The question is which of 10 point defects in crystals that contain molybdenum has a change in volume per atom of −0.995 %, within 0.080 %. It is answered by calculating the change in volume per atom of the candidates one by one, with PBE+D3(BJ) in the unnamed plane-wave code.

Before the search is started, the known values of distance to the site's neighbours for the candidates are listed, taken from earlier calculations.

| candidate | crystal structure | defect | mean distance to neighbours (Å) |
|---|---|---|---|
| TaW2MoS8 | Pmm2 | 12.5% Nb | 2.452 |
| WMoSe2S2 | Pm | V-doped, cell of 24 atoms | 2.414 |
| Mo4SeS7 | P3m1 | In-doped, cell of 48 atoms | 2.613 |
| MoS2 | P6_3/mmc | W-doped, +0.75% biaxial strain in the (0001) plane, cell of 24 atoms | 2.405 |
| W3MoTe8 | Pm | As-doped, cell of 24 atoms | 2.602 |
| NbMo3S8 | Pmm2 | 3.12% P | 2.427 |
| TaMo3S8 | P-6m2 | 12.5% N | 2.035 |
| W2MoS6 | Cm | Ta-doped, cell of 36 atoms | 2.439 |
| Nb2WMoS8 | Pmm2 | Ga-doped, cell of 48 atoms | 2.492 |
| TaMoSe2S2 | P-6m2 | As-doped, cell of 24 atoms | 2.598 |

In earlier results for point defects in crystals that contain molybdenum, crystals with a larger distance to the site's neighbours mostly showed a larger change in volume per atom. Candidates are therefore picked with this trend in mind.

The first candidate is TaMo3S8 with 12.5% N, for which a change in volume per atom of −4.258 % is obtained. The result lies below the target. For this reason V-doped WMoSe2S2 is taken next, as its distance to the site's neighbours is larger (2.414 Å). A value of −1.037 % is obtained. The target, −0.995 %, is met within the tolerance, so the search ends with this crystal after two runs.